# Determination of the pressure at which SrAl2PbO6 (P4/mmm) attains a specified density

At what pressure does the density of SrAl2PbO6 (P4/mmm) reach 7.00 g/cm³, within 0.01 g/cm³? Calculations with r2SCAN in VASP are used to answer this. Results can be obtained at 0, 1.5, 3 and 6 GPa and at no other setting.

The initial run is made at 0 GPa and gives 6.88 g/cm³.
Given that pressure raises the density, a value that is too low points towards 1.5 GPa. The run at that setting gives 6.94 g/cm³.
Linear estimation from the last two runs suggests 3.0 GPa. Taking the nearest available setting, 3 GPa, one obtains 7.01 g/cm³.
That result lies within the tolerance, and the search is complete.

All runs are summarised in the table below, in chronological order.

| pressure (GPa) | density (g/cm³) |
|---|---|
| 0 | 6.88 |
| 1.5 | 6.94 |
| 3 | 7.01 |